**Biaxial strain in the (110) plane and the density of W3MoO12 (P4/mmm)**

The target was a density of 6.13 g/cm³, within 0.02 g/cm³, for W3MoO12 (P4/mmm), to be reached by choosing the biaxial strain in the (110) plane. The calculations were done with PET-OMat-S in UPET 0.3.1. Runs were possible only at -2, -1, 0, +1 and +2 %.

At +1 %, the first result was 6.04 g/cm³. The value so far was too low. Since stretching a crystal usually lowers its density, the next run used 0 %, which gave 6.12 g/cm³. The result matched the target of 6.13 g/cm³ within the tolerance, and no further runs were made.